Zn4SeS3 (P3m1) and its mean nearest-neighbour distance: a scan of strain along [0001] under uniaxial stress

To find the strain along [0001] under uniaxial stress giving Zn4SeS3 (P3m1) a mean nearest-neighbour distance of 2.2971 Å (tolerance 0.0010 Å), a series of LDA calculations was carried out in Quantum ESPRESSO 7.5. Runs can be carried out at -1, 0, +1 and +2 %, and nowhere in between.

A first run at 0 % yields 2.3034 Å. At this stage the result is too high. It is known that stretching a crystal usually moves its atoms apart, so the search moved to −1 %, which gave 2.2967 Å. As this is within the tolerance around the target, the search ends. By interpolation, a value of exactly 2.2971 Å corresponds to about −0.94 %.